**Tuning the volume per atom of Sr3ZrHfTiO9 (Amm2) by biaxial strain in the (100) plane**

The question here is which biaxial strain in the (100) plane gives Sr3ZrHfTiO9 (Amm2) a volume per atom of 12.683 Å³, within 0.030 Å³. We calculate the volume per atom with LDA, using VASP. For this question, the available settings are -1.5, -0.75, 0, +0.75 and +1.5 %, and we cannot compute any values in between.

The first run, at 0 %, gives 12.942 Å³. The current value is too high, and stretching a crystal usually gives it more volume. The next setting is therefore -1.5 %. It returns 12.670 Å³. Since the value is within the tolerance, the search ends. An interpolation between the runs gives about -1.428 % as the setting for exactly 12.683 Å³.